At what pressure does the volume per atom of La2TeS2 (I4/mmm) reach 29.33 Å³, within 0.20 Å³? Calculations with PET-OMat-S in UPET 0.3.1 answer the question. Runs were possible at a fixed set of values, namely 0, 2, 4 and 6 GPa.

The search begins at 0 GPa, which gives 30.74 Å³.

A known effect guides the next step: pressure lowers the volume per atom. The value so far is too high. So the search moves to 4 GPa. That run gives 28.04 Å³.

By a linear estimate, the target lies near 2.1 GPa. The next run uses the closest setting, 2 GPa. It returns 29.24 Å³.

That counts as a match for 29.33 Å³. The search stops after three runs.